### Notes on pressure and the target density of KLiSn4Cl10 (I422)

Goal for KLiSn4Cl10 (I422): find the pressure that gives a density of 4.07 g/cm³, to within 0.03 g/cm³. Runs are done in CP2K at the PBEsol level. We can set up runs at 0, 1.5, 3 and 4.5 GPa and at no other setting.

First run at 0 GPa: 3.49 g/cm³. Pressure raises the density. With the value too low, that points to 3 GPa as the next setting. Result: 3.92 g/cm³. Straight-line estimate: 4.0 GPa. The run at 4.5 GPa, nearest to it, yields 4.06 g/cm³. This meets the target of 4.07 g/cm³. Search ends.

Each run from the steps above appears here in sequence.

```json
[
  {"pressure (GPa)": 0, "density (g/cm³)": 3.49},
  {"pressure (GPa)": 3, "density (g/cm³)": 3.92},
  {"pressure (GPa)": 4.5, "density (g/cm³)": 4.06}
]
```